**Finding the pressure that gives Ti3AlN (Pm-3m) the wanted minimum optical phonon frequency**

The goal is a minimum optical phonon frequency of 124.25 cm⁻¹ for Ti3AlN (Pm-3m), within 0.50 cm⁻¹. We vary the pressure and calculate each setting with LDA in CP2K. We can run the calculations only at 0, 1.5, 3 and 6 GPa.

Our first run uses 0 GPa and returns 119.25 cm⁻¹. We begin at the edge of the range and get a value that is too low. This leaves one direction open, so we continue with 1.5 GPa and obtain 121.83 cm⁻¹.

From the last two runs, a linear estimate gives about 2.9 GPa. The nearest setting we can use is 3 GPa, and it gives 124.31 cm⁻¹. The result falls within the tolerance, and we stop after three runs.